Which share of Sn replaced by Pb gives Si3Ge8Sn3 (Cm) a lattice parameter a of 13.78 Å? A deviation of up to 0.01 Å is accepted. The lattice parameter a is calculated with PBE in GPAW 26.7.0. Runs are possible only at 0, 33.3, 66.7 and 100 %.

The first setting tried is 33.3 %. It yields 13.85 Å.
That is too high. One run does not show which way to go, so we try 100 %. This gives 13.96 Å.
The step went the wrong way. A run at 0 %, on the opposite side, gives 13.78 Å.
Close enough to the target of 13.78 Å. The search ends after three runs.

Below is every run so far, listed in order of execution.

```
share replaced (%)  a (Å)
33.3                13.85
100                 13.96
0                   13.78
```